Consider Be (hcp). Calculations with PBEsol in VASP 6.6.1 are used to find the share of Be replaced by Cd at which its volume per atom equals 12.934 Å³, to within 1.000 Å³. Only the settings 0, 16.7, 66.7, 83.3 and 100 % are open to calculation, so the search proceeds over this list alone.

We begin at 100 % and obtain 20.960 Å³. The first run sat at the very edge of the available settings, and its value came out too high. That leaves only one direction in which to move, so the next run uses 83.3 %. The result is 18.910 Å³. The straight line through the two latest runs meets the target at about 35 %. Taking the nearest available setting, 16.7 %, we find 10.247 Å³. With the target bracketed by the runs at 16.7 % and 83.3 %, we take 66.7 % as the next setting and find 16.803 Å³. The search therefore ends without a setting that satisfies the tolerance. Between the neighbouring settings 16.7 % and 66.7 % the result passes through the target of 12.934 Å³, but neither run lands close enough to it. The best we can offer is 16.7 %, with 10.247 Å³. Interpolating linearly between the two results, we would expect to reach the target at about 37 %.